### Determination of the strain along [100] under uniaxial stress that yields a target density in VWN2 (Imm2)

The question addressed here is at which strain along [100] under uniaxial stress the density of VWN2 (Imm2) reaches 11.815 g/cm³, within 0.009 g/cm³. It is answered by PET-MAD-S 1.6 calculations in UPET. Only the settings -3, -2, -1 and 0 % are accessible to the calculations.

At −1 %, the first calculation yields 11.693 g/cm³. The current value is too low. It is known that stretching a crystal usually lowers its density. The search therefore moves to −2 %, which yields 11.752 g/cm³. A straight line through the last two runs reaches the target at about −3.1 %. The nearest available setting, −3 %, gives 11.814 g/cm³. This value meets the target of 11.815 g/cm³ within the tolerance, and no further run is needed.